# A wanted mean nearest-neighbour distance for FeF3 (ReO3 type): finding the right biaxial strain in the (001) plane

In this example, the biaxial strain in the (001) plane is sought at which the mean nearest-neighbour distance of FeF3 (ReO3 type) reaches 1.9518 Å, within 0.0010 Å. The question is answered by calculations with PET-OMat-S in UPET. Calculations can be run only at the following settings: -0.8, 0, +0.8 and +1.6 %.

At +0.8 %, the first run gives 1.9585 Å. So far the result is too high. It is known that stretching a crystal usually moves its atoms apart. Accordingly, 0 % is tried next, and 1.9524 Å is obtained. The target is reached at 0 % with 1.9524 Å, and no further runs are needed.